## Screening sheets that contain selenium for a specified electron affinity

Out of 11 sheets that contain selenium, the search looks for one with an electron affinity of 5.413 eV ± 0.060 eV. Each candidate is calculated in turn with LDA in GPAW 26.7.0 with local orbitals. The crystal structures were relaxed beforehand with PBE+D3(BJ).

Values of band gap from earlier calculations are available for all candidates and are shown here.

\begin{tabular}{lrr}
\hline
candidate & form & band gap (eV) \\
\hline
Pt3Se4S2 & 2 layers & 0.328 \\
MoSe2 & single layer & 1.529 \\
As2Se3 & single layer & 1.524 \\
HfSeS & 3 layers & 0.288 \\
BiSb3Te5Se & 2 layers & 0.371 \\
ZrSeS & single layer & 0.441 \\
BiSbTeSe2 & turned 180°, Se over Te & 0.572 \\
GaSe & single layer & 1.880 \\
AgBiP2Se6 & 2 layers & 1.175 \\
GaInSeS & 2 layers & 0.999 \\
InSe & 2 layers & 0.921 \\
\hline
\end{tabular}

Among sheets that contain selenium, a larger band gap has mostly gone with a smaller electron affinity in earlier results, and the search uses this as a guide.

The first candidate is HfSeS, with an electron affinity of 5.580 eV.

As the result exceeds the target, the next candidate should have a larger band gap. ZrSeS, with 0.441 eV, yields 5.488 eV.

A linear estimate from the last two results places the target near a band gap of 0.566 eV. The closest remaining candidate is BiSbTeSe2, at 0.572 eV, which yields 4.789 eV.

The search closes here without a result. According to the results collected and the rule used to guide the search, a crystal meeting the aim would have a band gap from 0.441 eV to 0.572 eV, and no untried candidate lies in this range. The closest approach, 5.488 eV, belongs to ZrSeS.